For GeBiSbTe4 (single layer), we look for the biaxial strain in its plane that gives a minimum direct gap of 0.55 eV, accepting a deviation of 0.01 eV. The runs are done with GPAW 26.7.0 at the PBE level. In this protocol, the allowed settings are fixed to 0, +0.5, +1 and +2 %. Intermediate settings cannot be run.

We start at +1 % and obtain 0.51 eV.

The value is below the target. A single run does not show the direction, so we try +0.5 % next and obtain 0.54 eV.

That is close enough to the target, and no further run is needed.